To find the biaxial strain in the (0001) plane at which BaAlSiH (P3m1) has a minimum direct gap of 1.39 eV (within 0.01 eV), calculations were run with G0W0@LDA using ABINIT. The geometries were not relaxed with the method used for the values here, but with PBEsol. Calculations exist at -2.4, -1.6, -0.8 and 0 %. Settings in between were not run.

The first setting tried is -2.4 %, and the result is 1.53 eV. The search started at one end of the available settings. That first value is too high, so the remaining candidates all lie on one side, and -1.6 % comes next. Its result is 1.49 eV. A straight line through the last two runs reaches the target at about +0.40 %. The nearest available setting is 0 %, which gives 1.39 eV. This meets the target of 1.39 eV within the tolerance. The search took three runs in total.